At which pressure does PtSnS4 (P2/m) have a volume per atom of 19.404 Å³? A deviation of up to 0.070 Å³ is accepted. The search uses PET-OMat-S+D3(BJ) calculations run in UPET. The set of accessible settings is limited to 0, 1, 2 and 4 GPa.

The first setting is 0 GPa. It yields 19.834 Å³. The current value is too high. It is known that pressure lowers the volume per atom. The next setting is chosen on that basis. The run uses 1 GPa. It gives 19.369 Å³. This lies within the tolerance. The search ends after two runs.